# Which of the crystals of space group C2/c that contain oxygen has the wanted minimum direct gap?

Using PBE in VASP 6.6.1, we calculate the minimum direct gap of 13 crystals of space group C2/c that contain oxygen one at a time until one comes to 1.12 eV, within 0.10 eV. The crystal structures had been relaxed with PBEsol before these calculations.

The mean atomic mass needs no new calculation. The values for all candidates are these:

```json
[
  {"candidate": "MgGeO3", "mean atomic mass (u)": 29.0},
  {"candidate": "YNbO4", "mean atomic mass (u)": 41.0},
  {"candidate": "Sr2ScTaO6", "mean atomic mass (u)": 49.7},
  {"candidate": "AlCuW2O8", "mean atomic mass (u)": 48.9},
  {"candidate": "GaCuW2O8", "mean atomic mass (u)": 52.4},
  {"candidate": "TiO2", "mean atomic mass (u)": 26.6},
  {"candidate": "Ge2SnO6", "mean atomic mass (u)": 40.0},
  {"candidate": "ScCuW2O8", "mean atomic mass (u)": 50.3},
  {"candidate": "InCuW2O8", "mean atomic mass (u)": 56.2},
  {"candidate": "LaNbO4", "mean atomic mass (u)": 49.3},
  {"candidate": "Al2Ge2O7", "mean atomic mass (u)": 28.3},
  {"candidate": "Na2TiO3", "mean atomic mass (u)": 23.6},
  {"candidate": "Ca2In2O5", "mean atomic mass (u)": 43.3}
]
```

Previous results for crystals of space group C2/c that contain oxygen point to a simple trend, in which those with a higher mean atomic mass mostly have a smaller minimum direct gap. The choice of candidates follows this trend.

We start with MgGeO3, which gives 2.65 eV. Too high, so we move to a higher mean atomic mass and try Ca2In2O5 (43.3 u). Its result is 1.14 eV. This is the crystal we were looking for, and the search ends here.